To find which of 8 crystals of two elements reaches a density of 8.8 g/cm³, to within 0.2 g/cm³, the candidates go through vdW-DF2 calculations in VASP 6.6.1 one at a time.

The mean atomic mass of every candidate is already known and listed below.

<table>
<tr><th>candidate</th><th>mean atomic mass (u)</th></tr>
<tr><td>AlRu (CsCl type)</td><td>64.03</td></tr>
<tr><td>NbRh (P4/mmm)</td><td>97.91</td></tr>
<tr><td>ScAl3 (Cu3Au type)</td><td>31.48</td></tr>
<tr><td>SnO2 (rutile)</td><td>50.24</td></tr>
<tr><td>TiC (WC type)</td><td>29.94</td></tr>
<tr><td>Cu2O (Pn-3m)</td><td>47.70</td></tr>
<tr><td>HfO2 (rutile)</td><td>70.16</td></tr>
<tr><td>WC (WC type)</td><td>97.93</td></tr>
</table>

Earlier results for crystals of two elements show that those with a higher mean atomic mass mostly have a higher density. This guides the choice of the next candidate.

1. We begin with SnO2. Its density comes out as 6.3 g/cm³.
2. The value is below the target, so the next choice is AlRu, with a higher mean atomic mass of 64.03 u, and it gives 7.4 g/cm³.
3. The result is too low. Aiming higher, we pick a candidate with a higher mean atomic mass, namely HfO2 with 70.16 u, and obtain 8.8 g/cm³.

This crystal meets the target, and the search stops here.